The task is to find the strain along [1-100] under uniaxial stress that gives WN (WC type) a density of 16.307 g/cm³ within 0.020 g/cm³. Each run is an LDA calculation in the unnamed plane-wave code. The set of possible settings is fixed: 0, +1.2, +2.4 and +3.6 %.

Starting at 0 %, the result is 16.613 g/cm³. So far the value is too high. The next setting follows from the fact that stretching a crystal usually lowers its density, which points to +1.2 %. Its result is 16.511 g/cm³. Linearly, the last two runs point to about +3.6 %. The nearest setting is +3.6 %, and the calculation there gives 16.308 g/cm³. That is within the tolerance, so the search stops here.

The runs from the description above, listed in the order they were done:

```
strain (%)  density (g/cm³)
0                    16.613
1.2                  16.511
3.6                  16.308
```